I wanted the pressure at which NbP (I4_1md) has a lattice parameter a of 3.328 Å, to within 0.002 Å. To find it, I ran optB88-vdW in SIESTA. I have 0, 2.5, 5 and 7.5 GPa to choose from when setting up runs, and nothing in between.

I started at 0 GPa, which gives 3.359 Å.

The result so far is too high. Since pressure usually shortens the lattice parameters, I moved to 2.5 GPa, which gives 3.346 Å.

Drawing a straight line through the last two results puts the target near 6.0 GPa. So next is 5 GPa, giving 3.336 Å.

From a linear estimate over the last two runs, the target should be near 7.0 GPa. The nearest setting I can use is 7.5 GPa: 3.327 Å.

That is close enough to 3.328 Å, so I ended the search here.